**Searching crystals of space group I-4m2 for a given formation energy**

The task is to pick from 14 crystals of space group I-4m2 the one whose formation energy comes within 0.100 eV/atom of -0.760 eV/atom. Calculations with PBEsol in Quantum ESPRESSO 7.5 are run for one candidate at a time.

For each candidate, the volume per atom has been calculated before, and we gather these values in the table below.

```
candidate   volume per atom (Å³)
Hg3Pb2Se5                   32.5
Zn2HgTe2Se                  28.1
Sc3Ti2N3O4                  11.2
Pb5SeS4                     35.7
Zr2SiPbO8                   12.4
Hf2SiSnO8                   11.9
AlGa2As2P                   21.9
Cu2AgBr3                    23.8
LiLaV2O7                    11.6
LiLaNb2O7                   13.3
MnNiSb                      16.5
NbVS4                       17.4
LaTaSi2O8                   11.7
Hf2SiPbO8                   12.2
```

For crystals of space group I-4m2, earlier results indicate that volume per atom and formation energy mostly rise together: those with a larger volume per atom tend to have a higher formation energy. We let this steer the search. For Zn2HgTe2Se, our first candidate, the result is -0.347 eV/atom. We are above the target and therefore move to a smaller volume per atom. For Cu2AgBr3, at 23.8 Å³, we find -0.337 eV/atom. The step to Cu2AgBr3 went against the rule of thumb and away from the target. The volume per atom alone does not settle the matter, so we go on. We are above the target and therefore move to a smaller volume per atom. For AlGa2As2P, at 21.9 Å³, we find -0.375 eV/atom. Since the result is too high, we choose NbVS4, whose volume per atom of 17.4 Å³ is smaller. The calculation gives -0.825 eV/atom. This crystal is therefore the one we were looking for.